Finding the pressure that gives RuP2 (Pnnm) a chosen lattice parameter c

At which pressure does the lattice parameter c of RuP2 (Pnnm) reach 2.862 Å? We allow a tolerance of 0.004 Å and find the answer with SevenNet-l3i5 calculations in SevenNet 0.13.0. The settings available to us are limited to 0, 4, 8 and 12 GPa, so the search has to stay within these values.

We begin at 0 GPa. This first run gives 2.911 Å. Let us use what we know from physics. The current value is too high, and pressure usually shortens the lattice parameters. That points us toward 4 GPa, and the calculation gives 2.885 Å. If we draw a straight line through the last two results, it meets the target at roughly 7.5 GPa. We take the closest available setting, 8 GPa, and get 2.860 Å. This is close enough to the target of 2.862 Å, so the search ends after three runs.